## Searching crystals of space group Pmmm that contain platinum for a wanted net spin moment per atom

We have 10 crystals of space group Pmmm that contain platinum. We want one with a net spin moment per atom of 1.41 μB, give or take 0.03 μB. Each candidate is calculated in turn, using PBE in FLEUR MaX-R8.1. Before these calculations, each structure was relaxed with PBEsol. Before we start, here is the density of states near the Fermi level of each candidate, taken from earlier calculations.

| candidate | DOS within 0.2 eV of the Fermi level (states/eV per atom) |
|---|---|
| FeCoNiPt | 0.674 |
| CoNiPtRu | 1.546 |
| CoNiPt2 | 1.142 |
| MnNi5CuPt | 1.329 |
| CoNiCuPt | 1.263 |
| Fe2PdPt | 0.621 |
| Co2PdPt | 1.118 |
| Fe2Ni2CuPt3 | 0.846 |
| MnCoNi5Pt | 1.280 |
| MnCoNiPt | 1.089 |

For crystals of space group Pmmm that contain platinum, past results show a trend. When the density of states near the Fermi level is higher, the net spin moment per atom is mostly smaller. We let this guide the search.

Candidate one is CoNiPtRu, with a result of 0.69 μB. Since the value is too low, a crystal with a lower density of states near the Fermi level is chosen next. This is Fe2Ni2CuPt3, with 0.846 states/eV per atom, and it gives 1.06 μB. With the result below the target, the search moved to Fe2PdPt, whose density of states near the Fermi level is lower at 0.621 states/eV per atom, and obtained 1.62 μB. Draw a straight line through the last two results. It puts the target at a density of states near the Fermi level of about 0.705 states/eV per atom. Of the candidates left, FeCoNiPt comes nearest, at 0.674 states/eV per atom. It gives 1.39 μB. We have found the crystal we were looking for. The search is over.